Searching crystals that contain zirconium for a target density

The question is which of 13 crystals that contain zirconium has a density of 9.2 g/cm³ within 0.2 g/cm³. To answer it, we calculate the density with r2SCAN+rVV10 in VASP, taking the candidates one by one.

The mean atomic mass of each candidate is known beforehand and is listed below.

\begin{tabular}{lrr}
\hline
candidate & structure & mean atomic mass (u) \\
\hline
ZrNi4Sn & F-43m & 74 \\
Mg4ZrN4 & P-43m & 27 \\
ZrTiI2N2 & Pmm2 & 70 \\
ZrAl3 & Cu3Au type & 43 \\
ZrTiGe & P4/nmm & 71 \\
ZrMoTeSe3 & P3m1 & 92 \\
ZrSnO4 & Cmmm & 46 \\
ZrHf2Se6 & P-31m & 102 \\
Zr3WTe7Se & Pm & 119 \\
Zr2TiPb3O9 & Cmmm & 66 \\
ZrHf3O8 & Pm-3m & 63 \\
ZrTaCN & R3m & 75 \\
Zr3HfS8 & P-4m2 & 59 \\
\hline
\end{tabular}

Our choice is guided by earlier results for crystals that contain zirconium, in which a higher mean atomic mass mostly went along with a higher density.

The first candidate is ZrSnO4, and the calculation gives a density of 6.1 g/cm³. To raise the result, a candidate with a higher mean atomic mass is selected: ZrNi4Sn (74 u), giving 9.2 g/cm³. That falls within the tolerance, so the search ends here with this crystal after two runs.